The question is which of 11 crystals of space group P3m1 that contain carbon has a minimum optical phonon frequency of 79.29 cm⁻¹, to within 3.00 cm⁻¹. To answer it, we calculate the minimum optical phonon frequency candidate by candidate, using PBEsol in GPAW 26.7.0.

Earlier calculations give us the bulk modulus of every candidate, listed here:

| candidate | bulk modulus (GPa) |
|---|---|
| Ge2PbC3 | 149.3 |
| NbSiC2 | 200.6 |
| NbWSiC | 254.4 |
| WSiC2 | 235.6 |
| WMoC | 311.9 |
| TiSi3C4 | 209.5 |
| TaSiC2 | 208.3 |
| TaWSiC | 264.5 |
| TaWC | 300.5 |
| ZrGeC2 | 151.0 |
| Si2Ge2SnC | 90.7 |

We can use a trend seen in earlier results for crystals of space group P3m1 that contain carbon. Those with a higher bulk modulus mostly have a higher minimum optical phonon frequency, which tells us where to look.

We start with Si2Ge2SnC. Its minimum optical phonon frequency comes out as 63.54 cm⁻¹. Since the result is too low, the next candidate should have a higher bulk modulus. We take Ge2PbC3 (149.3 GPa) and get 79.25 cm⁻¹. This crystal matches the target of 79.29 cm⁻¹, so we are done after two runs.